### RbLuSe2 (R-3m): setting the minimum direct gap by strain along [0001] under uniaxial stress

This brief seeks the strain along [0001] under uniaxial stress that brings the minimum direct gap of RbLuSe2 (R-3m) to 2.40 eV within 0.03 eV, using PW91 in ABINIT. All structures were relaxed with PBE before these calculations. Runs can be performed only at -3, -1.5, 0, +1.5 and +3 %.

Starting at -3 % gives 2.71 eV. Too high at the first, end-of-range setting. That leaves settings on one side only. The next, 0 %, gives 2.50 eV. Drawing a straight line through the last two results gives about +1.4 %, so the next run is at +1.5 %, the nearest setting. It gives 2.35 eV. Neither 0 % nor +1.5 %, adjacent among the available settings, lands within the tolerance of the target value, though 2.40 eV lies between their results. Closest: +1.5 %, giving 2.35 eV. Interpolating linearly gives roughly +1.0 %.